Reaching a target maximum zone-centre phonon frequency without LO shift in SiGe2Sn (I-42d) through the biaxial strain in the (001) plane

Runs with PBEsol in GPAW were used to locate the biaxial strain in the (001) plane at which the maximum zone-centre phonon frequency without LO shift of SiGe2Sn (I-42d) equals 396.8 cm⁻¹ to within 1.0 cm⁻¹. We can run the calculations at -3, -2, -1 and 0 % and at no other setting.

At 0 %, the first calculation gives 390.4 cm⁻¹. The opening run was at the limit of the settings and gave too low a value. All other settings are therefore on the same side, and -1 % came next. It returned 397.2 cm⁻¹. The value is acceptably close to 396.8 cm⁻¹, so no further runs are needed.